We want the pressure at which the change in volume per atom of ZrCo2Si2 (I4/mmm) reaches −6.21 %, within 0.30 %. PBEsol calculations in VASP answer this. Our data set gives results at 5, 10, 15 and 20 GPa only.

The first run, at 10 GPa, gives −4.43 %. The result lies too high. A single run cannot show the trend. We test 15 GPa and get −6.31 %. We are within the tolerance now, and the search stops after two runs. An interpolation gives about 14.73 GPa for exactly −6.21 %.